## Net spin moment per atom of CoRh (R-3m) as a function of pressure

The aim here is to find the pressure at which CoRh (R-3m) has a net spin moment per atom of 1.07 μB, give or take 0.01 μB. Each run uses PBE+rVV10L in VASP 6.6.1. For the record, PBEsol was used to relax the crystal structures before these values were calculated. The available settings are limited to 0, 4, 8 and 12 GPa.

First up is 0 GPa, giving 1.12 μB. Run one used an extreme setting, and its value was too high. That leaves settings on one side only, and 4 GPa comes next, giving 1.07 μB. That is within tolerance of the target, so the search stops here after two runs.